At which pressure does the mean nearest-neighbour distance of La4SeS3O4 (Cm) come to 2.3018 Å, within 0.0010 Å? I answered this with r2SCAN calculations in VASP. Runs can be done at 0, 2, 4 and 6 GPa and at no other setting.

I started at 0 GPa, which gave 2.3113 Å.

At this point the result was too high. It is known that pressure usually brings the atoms closer together, and that told me which side to search on. The next setting was 2 GPa, with a result of 2.3020 Å. Since this lies within the tolerance, no further runs were needed. The search took two runs in total.